A target maximum zone-centre phonon frequency without LO shift among crystals of three elements

Which of the 12 crystals of three elements has a maximum zone-centre phonon frequency without LO shift of 695 cm⁻¹, within 20 cm⁻¹, is found by calculating candidates in turn with PBEsol in the unnamed plane-wave code. The following table lists the volume per atom of each candidate, known from earlier calculations.

\begin{tabular}{lrr}
\hline
candidate & structure & volume per atom (Å³) \\
\hline
LaLuO3 & R-3c & 14.48 \\
InAg2Ge & P4/mmm & 18.60 \\
ZrWSi2 & P-6m2 & 17.01 \\
CuAuSn & R-3m & 18.71 \\
GaCuS2 & R-3m & 18.95 \\
La2Mn2O7 & Fd-3m & 12.04 \\
AlGaO3 & R-3 & 9.12 \\
Ti2AlCu & P3m1 & 15.11 \\
LaPd2Si3 & P6/mmm & 16.90 \\
LaRh3Si2 & P6/mmm & 16.29 \\
Ti3AlGe & Pm-3m & 19.78 \\
VMoN2 & Pnnm & 9.14 \\
\hline
\end{tabular}

In earlier results for crystals of three elements, the volume per atom and the maximum zone-centre phonon frequency without LO shift mostly move in opposite directions: a larger volume per atom, a lower maximum zone-centre phonon frequency without LO shift. This trend guides the search among the candidates.

We start with LaPd2Si3. The result is 357 cm⁻¹. The last result is too low, so the next candidate has a smaller volume per atom: AlGaO3, with 9.12 Å³. It gives 703 cm⁻¹. AlGaO3 meets the target with 703 cm⁻¹, after two runs.